### Tuning the Fermi velocity of NbMoCN (P3m1) through the strain along [0001] under uniaxial stress

The question is at which strain along [0001] under uniaxial stress the Fermi velocity of NbMoCN (P3m1) reaches 3.244 ×10⁵ m/s, to within 0.004 ×10⁵ m/s. Calculations with GPAW at the PBE level are used to answer it. The calculations start from structures that had been relaxed with r2SCAN. Calculations are, however, available only at 0, +0.5, +1 and +1.5 %, so the answer must be drawn from these settings alone.

Starting at +1 %, one obtains 3.215 ×10⁵ m/s. The value falls short of the target. Since one run alone does not reveal the direction of change, a further calculation is performed at +0.5 %, yielding 3.243 ×10⁵ m/s. This falls within the tolerance, and the search concludes after two runs.